The aim is to find the pressure at which ZnO (zinc blende) has a mean nearest-neighbour distance of 1.932 Å, to within 0.001 Å. Calculations were carried out with LDA in Quantum ESPRESSO 7.5. Runs can be carried out at 0, 2, 4 and 8 GPa and at no other settings.

The value obtained at 0 GPa, the starting point, is 1.947 Å.
So far the value is too high. It is known that pressure usually brings the atoms closer together. The search therefore continues with 2 GPa, and the result is 1.939 Å.
A straight line through the last two runs reaches the target at about 3.8 GPa. The nearest available setting, 4 GPa, gives 1.932 Å.
The tolerance is satisfied with this run, which concludes the search after three runs.

The complete set of runs, in the order in which they were made, is given in the following table.

| pressure (GPa) | mean nearest-neighbour distance (Å) |
|---|---|
| 0 | 1.947 |
| 2 | 1.939 |
| 4 | 1.932 |